The question here is at which biaxial strain in the (010) plane the volume per atom of TiNbCo4 (Pmma) reaches 12.16 Å³, to within 0.02 Å³. We answer it with PBEsol calculations in Quantum ESPRESSO. The runs are restricted to 0, +0.8, +1.6 and +2.4 %. No other settings can be used.

The first run, at 0 %, gives 11.98 Å³.

As stretching a crystal usually gives it more volume, and the result so far is too low, +1.6 % is tried next. It yields 12.23 Å³.

The linear estimate based on the last two results is about +1.15 %, so the next run is at +0.8 %, the nearest available setting. It gives 12.11 Å³.

Between the neighbouring settings +0.8 % and +1.6 % the result crosses 12.16 Å³, but neither run is within the tolerance, so no available setting will do. The closest result is 12.11 Å³, from +0.8 %. A linear estimate places the target at about +1.13 %.

Summary of runs, earliest first:

```
strain (%)  volume per atom (Å³)
0                          11.98
1.6                        12.23
0.8                        12.11
```